The question was which of 10 films with (001) faces that contain oxygen had an electron affinity of 2.15 eV, within 0.10 eV. The electron affinity was calculated for one candidate at a time with PW91 in GPAW 26.7.0. Before these calculations, the structures had been relaxed using PBE. The table below lists the band gap of the candidates, as obtained in earlier calculations.

| candidate | crystal structure | film | band gap (eV) |
|---|---|---|---|
| SiO2(001) | P4_2/mnm | 6.7 Å | 2.3 |
| Ga2Ge2O7(001) | C2/c | 13.9 Å | 2.7 |
| MgHf2O5(001) | Cmcm | 10.5 Å | 3.6 |
| Ag2CO3(001) | P2_1/m | 5.0 Å | 1.5 |
| NbInO4(001) | P2/c | 10.4 Å | 2.4 |
| HfO2(001) | rutile | 8.1 Å | 3.2 |
| SnO2(001) | Pbcn | 10.6 Å | 0.5 |
| BaWO4(001) | I4_1/a | 6.5 Å | 4.6 |
| NaLuO2(001) | I4_1/amd | 5.0 Å | 2.7 |
| MgO(001) | rock salt | 8.5 Å | 3.5 |

For films with (001) faces that contain oxygen, a larger band gap had mostly coincided with a smaller electron affinity in earlier results, so candidates were selected with this in mind. For the first candidate, SiO2(001), the calculation gave an electron affinity of 4.66 eV. To bring the value down, the search moved to a larger band gap: MgHf2O5(001), with 3.6 eV, gave 1.98 eV. The last two results, joined by a straight line, pointed to a band gap of about 3.5 eV. The nearest remaining candidate, MgO(001) with 3.5 eV, gave 1.75 eV. The result for MgO(001) moved away from the target, against the rule of thumb, which showed that the band gap was not all that mattered. The search was continued. As the result lay below the target, HfO2(001) was taken next for its smaller band gap of 3.2 eV, and it gave 2.12 eV. The search therefore ended with this crystal, which came within the tolerance of the target.